The aim here is to find the strain along [1-100] under uniaxial stress that gives Ga4Se3S (P3m1) a minimum direct gap of 0.947 eV, within 0.010 eV. I ran the calculations with PBEsol+D3(BJ) in SIESTA. The geometries were relaxed with PBE+D3(BJ) in a separate step before I ran these calculations. The settings are limited to -1, 0, +1 and +2 %, so any run has to use one of them.

The search began at 0 %, with a result of 0.854 eV.

The result lies below the target, but one run says nothing about the direction, so I added a run at -1 %. That gave 0.943 eV.

Since this lies within the tolerance, no further runs were needed. The search took two runs in total.